Zr2HfTiN4 (Cmmm): lattice parameter b as controlled by share of N replaced by C

Target: a lattice parameter b of 9.08 Å ± 0.01 Å for Zr2HfTiN4 (Cmmm). The setting varied is share of N replaced by C, and each run is a PET-MAD-S 1.6 calculation in UPET 0.3.1. The available settings are limited to 0, 6.25, 12.5 and 25 %.

Run 1 is at 12.5 % and gives 9.04 Å. The value is below the target. With only one point the direction is unclear, so 6.25 % is tried next, giving 9.03 Å.

The last step went the wrong way, so the next run is at 25 %, on the other side. It gives 9.08 Å. This meets the target within the tolerance, and the search finished after three runs.